# Finding the pressure that gives Lu2ScAlO6 (I4/m) a target volume per atom

Using SevenNet 0.13.0 with SevenNet-0, we search for the pressure at which Lu2ScAlO6 (I4/m) has a volume per atom of 10.88 Å³, to within 0.03 Å³. Runs can be done at 0, 3, 6 and 9 GPa, but not at any setting in between or beyond.

The search begins at 0 GPa, with a result of 11.08 Å³. Physics helps here: pressure lowers the volume per atom. As the current value is too high, we move to 6 GPa. The result is 10.72 Å³. Drawing a straight line through the last two points puts the target near 3.3 GPa, so we run at 3 GPa, the closest setting available, and get 10.89 Å³. That meets the target of 10.88 Å³. The search is complete after three runs.